A target electron affinity among films that contain tin

The question is which of 13 films that contain tin has an electron affinity of 2.36 eV to within 0.10 eV. The electron affinity is obtained candidate by candidate from PBE calculations in CP2K 2026.2. All structures had been relaxed with PBEsol before the properties were calculated with a different method.

From earlier calculations, the band gap of each candidate is already known, and the values are listed below.

| candidate | crystal structure | film | band gap (eV) |
|---|---|---|---|
| HfSnS4(110) | Imma | 10.3 Å | 1.1 |
| SnPbSeS(11-20) | P3m1 | 8.2 Å | 0.7 |
| Si3Sn(11-20) | P3m1 | 4.0 Å, H-capped | 2.8 |
| Sn2Pb3Te4Se(100) | I4mm | 4.5 Å | 1.0 |
| Ge2SnC3(010) | Imm2 | 10.0 Å, H-capped | 1.9 |
| Sr2HfSnO6(100) | I4/m | 5.7 Å | 3.0 |
| GeSn2Te2S(11-20) | P3m1 | 8.4 Å | 0.6 |
| Ti2GeSnO8(010) | Immm | 9.8 Å | 0.9 |
| Ge4Sn2Te3Se3(010) | Cm | 6.3 Å | 0.5 |
| CuAgSnSe3(010) | Cm | 4.1 Å | 0.6 |
| GeSn3C2(11-20) | P3m1 | 3.8 Å | 0.6 |
| Mg2SnS3(010) | Immm | 5.5 Å | 2.1 |
| Sn3Se3S2O(110) | – | 8 Å, O at the surface | 0.6 |

Within films that contain tin, those with a larger band gap have in earlier results mostly shown a smaller electron affinity, so the band gap serves as a guide when choosing among the candidates.

The first candidate is Si3Sn(11-20), whose electron affinity comes out at 2.71 eV. The value is too high. A larger band gap should help, so we take Sr2HfSnO6(100), whose band gap is 3.0 eV, and obtain 2.43 eV. We have therefore found the crystal in question and can stop here.